## Search among crystals of space group Pm for a given effective hole mass

Task: among 11 crystals of space group Pm, find one with an effective hole mass of 1.25 mₑ ± 0.09 mₑ. Candidates are calculated one by one with mBJ in VASP. The calculations used structures previously relaxed with PBEsol. The minimum direct gap of each candidate, taken from earlier calculations, is listed below.

```
candidate   minimum direct gap (eV)
AlGa3SbAs3                    0.704
MgCdSn2O4                     1.774
AlGa2BN4                      3.978
Si2GeSnO8                     4.000
Sc4Al3GaN8                    1.648
MgZn3Se4                      3.022
Ag2TeH2O                      0.911
Hf5GeN8                       2.335
WPbO5                         2.230
TiCdH2O4                      3.568
Al5InSb6                      1.650
```

Among crystals of space group Pm, earlier results indicate that a larger minimum direct gap mostly goes with a larger effective hole mass. The choice of candidates was guided by this.

Sc4Al3GaN8 is calculated first: 0.45 mₑ. To raise the value, MgZn3Se4 is calculated (minimum direct gap 3.022 eV, larger): 0.50 mₑ. Too low. Next is Si2GeSnO8, whose minimum direct gap is larger (4.000 eV). Result: 1.72 mₑ. From a straight line through the latest two points, a minimum direct gap of about 3.623 eV is expected. TiCdH2O4 (3.568 eV) is calculated next: 1.35 mₑ. The search was concluded with no match found. A minimum direct gap between 3.022 eV and 3.568 eV is expected for the wanted crystal, based on the results obtained and the rule followed, and the untried candidates were checked against that range without success. Nearest result: TiCdH2O4, 1.35 mₑ.